Search for a target maximum zone-centre phonon frequency without LO shift among crystals of space group P4/mmm

Among 10 crystals of space group P4/mmm, the one with a maximum zone-centre phonon frequency without LO shift of 144 cm⁻¹, within 20 cm⁻¹, is sought. Candidates are calculated one after another with MACE-MPA-0, using MACE. Earlier calculations give the following values of mean nearest-neighbour distance for the candidates.

| candidate | mean nearest-neighbour distance (Å) |
|---|---|
| YPbPO | 2.66 |
| In3Ni | 2.86 |
| BaSc2SnO6 | 2.21 |
| ZrHfCd2O6 | 2.22 |
| BaSrZr2O6 | 2.28 |
| Zn4P2S | 2.47 |
| TiCu2W | 2.71 |
| Ba3Ti2SnO9 | 2.18 |
| NaHf2AlO6 | 2.19 |
| KLaZr2O6 | 2.25 |

Among crystals of space group P4/mmm, earlier calculations indicate that those with a larger mean nearest-neighbour distance generally have a lower maximum zone-centre phonon frequency without LO shift, and the selection was made on this basis. Starting with BaSrZr2O6, the calculated value is 751 cm⁻¹. To lower the result, a candidate with a larger mean nearest-neighbour distance is selected: In3Ni (2.86 Å), giving 134 cm⁻¹. As the result lies within the tolerance, the search ended with this crystal.